Finding the biaxial strain in the (001) plane at which Cu4AgAs3S4 (Pm) reaches a target strain normal to the plane

To find the biaxial strain in the (001) plane that brings the strain normal to the plane of Cu4AgAs3S4 (Pm) to 0.64 % (tolerance 0.20 %), we ran a series of PET-MAD-S 1.6 calculations in UPET 0.3.1. Only the settings -1.5, -0.75, +0.75 and +1.5 % are accessible in the present set of runs.

A first calculation at +0.75 % results in -0.77 %. At this stage the result was too low. It is known that a crystal that is stretched in a plane usually gets thinner across it, so -0.75 % was chosen next, giving 0.74 %. This lies within the tolerance, and the search for 0.64 % ended after two runs.